Selecting from crystals that contain zinc by band gap

Among 16 crystals that contain zinc, which reaches a band gap of 0.44 eV to within 0.10 eV? Calculations with GPAW at the PBEsol level, one crystal at a time, decide it.

From earlier calculations, the candidates have the following formation energies:

```json
[
  {"candidate": "Zn4Pb4SeS7", "structure": "Cm", "formation energy (eV/atom)": -0.6005},
  {"candidate": "K2ZnC2O6", "structure": "R-3m", "formation energy (eV/atom)": -1.6614},
  {"candidate": "ZnSnSbP", "structure": "I2_12_12_1", "formation energy (eV/atom)": -0.0577},
  {"candidate": "Hf3Zn2Au", "structure": "P-3m1", "formation energy (eV/atom)": -0.2577},
  {"candidate": "Mg2Zn3CdO6", "structure": "Pmmm", "formation energy (eV/atom)": -1.7389},
  {"candidate": "ZnFe5O8", "structure": "F-43m", "formation energy (eV/atom)": -1.2409},
  {"candidate": "MgZnCd4N4", "structure": "P4/mmm", "formation energy (eV/atom)": 0.3790},
  {"candidate": "ZnHgSe2", "structure": "P6_3mc", "formation energy (eV/atom)": -0.4171},
  {"candidate": "ScZnAlC2", "structure": "P-4m2", "formation energy (eV/atom)": 0.3445},
  {"candidate": "ZnGa2Te2Se2", "structure": "C2", "formation energy (eV/atom)": -0.4629},
  {"candidate": "Lu2ZnO4", "structure": "I4/mmm", "formation energy (eV/atom)": -2.5948},
  {"candidate": "Zn4S3O", "structure": "P3m1", "formation energy (eV/atom)": -0.8941},
  {"candidate": "Mg3ZnS4", "structure": "Cmmm", "formation energy (eV/atom)": -1.2542},
  {"candidate": "ZnGaAgPt", "structure": "F-43m", "formation energy (eV/atom)": -0.1701},
  {"candidate": "K4ZnP2", "structure": "C222_1", "formation energy (eV/atom)": -0.3661},
  {"candidate": "Ca2Hf4ZnSnO12", "structure": "Immm", "formation energy (eV/atom)": -2.9701}
]
```

Earlier results for crystals that contain zinc show that those with a higher formation energy mostly have a smaller band gap, which guides the choice.

We start with Mg3ZnS4, which gives 1.20 eV. Above the target, hence ZnGa2Te2Se2 next, whose formation energy of -0.4629 eV/atom is higher. Result: 0.82 eV. By a straight line through the last two results, the target lies at a formation energy of about 0.3284 eV/atom. The closest remaining crystal, ScZnAlC2 (0.3445 eV/atom), gives 0.52 eV. The result is within tolerance, so this is the crystal sought, and the search ends after three runs.